At which share of Si replaced by Ge does the density of PdSi (Pnma) come to 8.0 g/cm³, within 0.1 g/cm³? MACE-MPA-0 calculations in MACE were used to find out. Only the settings 0, 25, 50, 75 and 100 % were available for runs.

The search started at 0 %, which gave 7.6 g/cm³. Since the first run was already at the limit of the range and gave too low a value, the remaining settings all lay in one direction. 50 % was selected next. Result: 8.4 g/cm³.

By linear estimate from the two latest runs, the target lay near 25 %. The next run used 25 % and gave 8.0 g/cm³. The target of 8.0 g/cm³ was met at 25 %, with 8.0 g/cm³, after three runs.